For BaZr3O6 (R32), the pressure giving a lattice parameter c of 12.62 Å, within 0.03 Å, was sought. The runs used LDA in SIESTA. Runs were available for 0, 5, 10 and 15 GPa, and only for these.

At 0 GPa, the starting point, the result was 13.05 Å.

The result up to this point was too high, and pressure usually shortens the lattice parameters. The search accordingly moved to 5 GPa, where the value was 12.83 Å.

Taking a straight line through the previous two runs, the target lay at about 9.8 GPa. 10 GPa was the nearest setting available and gave 12.63 Å.

Since this met the target within the tolerance, the search was complete after three runs.